## Selection of a crystal by density from crystals that contain nitrogen

Calculations with r2SCAN+rVV10 in the unnamed plane-wave code were made for one candidate after another, to find among 12 crystals that contain nitrogen one with a density of 3.391 g/cm³ within 0.100 g/cm³.

The known values of mean atomic mass for the candidates were:

| candidate | mean atomic mass (u) |
|---|---|
| ZnSiN2 (P-6m2) | 30.4 |
| B4SbN3 (Amm2) | 25.9 |
| Si3Ge3N8 (Cc) | 29.6 |
| Sc3InN4 (Pmmm) | 38.2 |
| Ba2N (R-3m) | 96.2 |
| Li2HN (R3m) | 7.2 |
| AlGa2N3 (Fmm2) | 34.7 |
| Hf3Ge3N4O6 (Amm2) | 56.6 |
| Y3AlN4 (R-3m) | 43.7 |
| B6P5N (P-62m) | 19.5 |
| Al2PN (P3m1) | 24.7 |
| Zr2TiSnN4Cl4 (Fmm2) | 45.6 |

Earlier results for crystals that contain nitrogen had shown that those with a higher mean atomic mass mostly had a higher density. This guided the choice of candidates.

Y3AlN4 was calculated first and gave 5.597 g/cm³.

A result that high called for a lower mean atomic mass. The next candidate, B6P5N, with a mean atomic mass of 19.5 u, gave 2.015 g/cm³.

A linear estimate through the last two results suggested a mean atomic mass near 28.8 u. The nearest remaining candidate, Si3Ge3N8 at 29.6 u, yielded 4.347 g/cm³.

A linear estimate from the last two results placed the target near a mean atomic mass of 25.5 u. The closest remaining candidate was B4SbN3, at 25.9 u, which gave 2.839 g/cm³.

The search ended without a match. From the results so far and the rule that guided the search, the wanted crystal was expected to have a mean atomic mass between 25.9 u and 29.6 u, but none of the untried candidates fell in that range. The closest result was that of B4SbN3, at 2.839 g/cm³.